For V6GaSi (Pm-3) I looked for the biaxial strain in the (001) plane that gives a mean nearest-neighbour distance of 2.3187 Å, accepting a deviation of up to 0.0030 Å. The calculations were done with PBEsol in VASP. The settings open to me are -4.5, -3, -1.5 and 0 %. Nothing in between can be run.

The first run, at 0 %, gives 2.3559 Å. Status: the value is too high. From physics, stretching a crystal usually moves its atoms apart. I therefore ran -1.5 % next, which returned 2.3494 Å.

That step went the right way but not far enough, so I moved on to -3 %. It gives 2.3191 Å. This value is acceptable, and I stopped the search.